**Finding the biaxial strain in its plane that gives Bi3SbTe6 (single layer) the film height we want**

The question here is simple: which biaxial strain in its plane gives Bi3SbTe6 (single layer) a film height of 7.387 Å, to within 0.020 Å? We answer it step by step with PET-OMat-S calculations in UPET. Each calculation has to use one of the settings listed here: -2.4, -1.2, 0, +1.2 and +2.4 %.

Our first calculation is at 0 %. The result is 7.476 Å. Since the result is too high and one point tells us nothing about the direction, we add a run at -2.4 %. This gives 7.686 Å.

A straight line through the last two runs reaches the target at about +1.0 %. The nearest setting available is +1.2 %, which gives 7.375 Å. This lies within the tolerance, so the search is finished after three runs.